**Finding the biaxial strain in the (001) plane that gives NiGe (Pnma) the wanted density**

Calculations with UPET at the PET-OMAD-S level are employed to determine the biaxial strain in the (001) plane at which the density of NiGe (Pnma) equals 8.253 g/cm³ within 0.009 g/cm³. Because runs can be performed only at -1, 0, +1 and +2 %, the discussion that follows is confined to these settings.

The opening run is made at 0 % and returns 8.321 g/cm³. The result so far was too high, and since stretching a crystal usually lowers its density, the next run used +2 %, which gave 8.204 g/cm³. A straight line through the last two runs reaches the target at about +1.2 %, and the nearest available setting, +1 %, gives 8.259 g/cm³. As this result falls within the tolerance around the target of 8.253 g/cm³, the search stopped at this point.